### Mean nearest-neighbour distance of PtRu3 (Imm2) as a function of biaxial strain in the (001) plane

The question is which biaxial strain in the (001) plane brings the mean nearest-neighbour distance of PtRu3 (Imm2) to 2.72 Å, within 0.01 Å. It is answered with PBE in SIESTA. Values are available at 0, +0.75, +1.5 and +2.25 %. Other settings have no entries.

First run: at 0 %, 2.67 Å.

The last value was too low. It is known that stretching a crystal usually moves its atoms apart. The next run therefore uses +0.75 %, and the result is 2.69 Å.

Moving further in the same direction, we run at +1.5 %. This gives 2.70 Å.

Still short of the target. We continue in the same direction to +2.25 %, which gives 2.72 Å.

The result is within the tolerance, so no further run is needed.